Goal: a density of 7.58 g/cm³ (tolerance 0.03 g/cm³) for Mo2TeSe3 (P3m1), by adjusting the biaxial strain in the (0001) plane. Method: PBE+D3(BJ) in GPAW. My runs are restricted to a fixed set of settings, namely -2.4, -1.2, 0, +1.2 and +2.4 %.

The first run, at 0 %, gave 7.45 g/cm³. The last value was too low. Because stretching a crystal usually lowers its density, I chose −2.4 % for the next run, and it gave 7.74 g/cm³.

The linear estimate from the two latest runs is −1.1 %. Taking the nearest setting, −1.2 %, I obtained 7.59 g/cm³. At −1.2 % I obtained 7.59 g/cm³, which meets the target. In total I needed three runs.

Below I list the complete set of runs described so far, ordered as they were made.

```
strain (%)  density (g/cm³)
0                      7.45
−2.4                   7.74
−1.2                   7.59
```